This section identifies which of 12 crystals that contain tin reaches a transverse speed of sound of 3.14 km/s to within 0.08 km/s. Each candidate is calculated in turn with PET-OMat-S in UPET. The volume per atom of each candidate is known from earlier calculations and is listed below.

```
candidate	structure	volume per atom (Å³)
LiSnBO4	I-4	11.52
CuAgSnBi	Pmm2	23.06
BeCu2SnSe4	Aem2	22.30
SnSe	P4_2/mmc	31.17
V3Mn3Sn2	P-6m2	14.53
NiAuSn6Bi2	P2	26.03
AuSn	NiAs type	23.86
CdAg2SnTe3S	Cm	32.18
CuAgSn2	P-3m1	21.76
Si4SnC5	I-4	11.47
SrPtSn3	I4mm	27.08
Co2IrSn3	Cmmm	18.22
```

For crystals that contain tin, earlier results indicate that the transverse speed of sound is mostly lower where the volume per atom is larger. This trend guides the search.

1. As the first candidate, CuAgSn2 has a transverse speed of sound of 1.49 km/s.
2. To raise the result, we select V3Mn3Sn2, with a smaller volume per atom of 14.53 Å³. Its value is 2.58 km/s.
3. Being below the target, the result calls for a smaller volume per atom. The next candidate, LiSnBO4 at 11.52 Å³, gives 3.17 km/s.

This matches the target of 3.14 km/s, so the search ends with this crystal.